We sought the share of Bi replaced by Sb at which the band gap of Bi2Te2Se (single layer) reaches 0.762 eV, within 0.002 eV. The band gap was calculated with LDA in GPAW 26.7.0. All structures were first relaxed with PBE. Only 0, 25, 50, 75 and 100 % are available as settings for the runs.

Starting at 100 %, we obtain 0.703 eV. An extreme setting was tried first. It gave a value that was too low, which left settings on one side only. The second run, with 50 %, gave 0.767 eV.

The target lies between the results at 50 % and 100 %. The next run is at 75 %, between the two. It gives 0.759 eV. No available setting reaches 0.762 eV within the tolerance. The two neighbouring settings 50 % and 75 % give results on either side of it. Of these, 75 % is closer, with 0.759 eV. Linear interpolation places the target at about 66 %.